A target density of 5.443 g/cm³, with a tolerance of 0.050 g/cm³, is set for Ta2Mo2O11 (R-3m). The required pressure is located by calculations with PBE+D3(BJ) in VASP. No settings other than 0, 2, 4 and 8 GPa can be used for runs.

At 4 GPa, a value of 5.720 g/cm³ is obtained in the first run.

The value obtained so far is too high. Since pressure raises the density, 0 GPa was run next, and 5.152 g/cm³ was obtained.

A linear estimate from the last two runs places the target at about 2.0 GPa. The run is made at 2 GPa, the nearest available setting, and gives 5.431 g/cm³.

The result is close enough to 5.443 g/cm³, so the search is ended. In total, three runs were made.